Screening of point defects in crystals that contain arsenic for a target change in volume per atom

A change in volume per atom of -1.510 %, within 0.100 %, is the target for a search among 12 point defects in crystals that contain arsenic. Each candidate is calculated in turn with r2SCAN in the unnamed plane-wave code.

The distance to the site's neighbours of each candidate is known from earlier calculations and is listed below.

| candidate | crystal structure | defect | mean distance to neighbours (Å) |
|---|---|---|---|
| Al7As5P2 | R3m | S-doped, cell of 42 atoms | 2.4462 |
| ZrPd7As2 | I4/mmm | Pt-doped, cell of 30 atoms | 2.8441 |
| In6SbAs2P3 | P31m | 5.56% Pb | 2.7687 |
| Cd2Sn2AsP3 | C2 | Zn-doped, cell of 32 atoms | 2.4495 |
| NaLiSn4As4 | P2/m | Sb-doped, cell of 30 atoms | 2.6705 |
| Al5GaAs3P2N | Cm | Sb-doped, cell of 36 atoms | 2.5489 |
| AlIn2As3 | P3m1 | Si-doped, cell of 48 atoms | 2.5612 |
| AlGa2InAs4 | P-4m2 | Ge-doped, cell of 32 atoms | 2.5147 |
| Al3Ga4As5P2 | R3m | Fe-doped, cell of 42 atoms | 2.4197 |
| Cu3AsSe4 | I-42m | Ag-doped, cell of 32 atoms | 2.5767 |
| TaNb3AsP3 | Cm | O-doped, cell of 24 atoms | 2.4407 |
| Ga3AsP2 | Cm | S-doped, cell of 36 atoms | 2.4539 |

A trend is known from earlier results for point defects in crystals that contain arsenic: a larger distance to the site's neighbours mostly goes with a larger change in volume per atom. It is applied here to guide the choice.

The change in volume per atom of In6SbAs2P3 with 5.56% Pb, taken first, comes out as 1.390 %. As the last value lies above the target, S-doped Ga3AsP2, with a smaller distance to the site's neighbours of 2.4539 Å, follows. It yields -0.237 %. A smaller distance to the site's neighbours is sought because the last value is too high. The candidate O-doped TaNb3AsP3 (2.4407 Å) is taken and gives -2.296 %. A larger distance to the site's neighbours is sought because the last value is too low. The candidate Zn-doped Cd2Sn2AsP3 (2.4495 Å) is taken and gives -1.449 %. This is the crystal that was looked for. The search is concluded after four runs.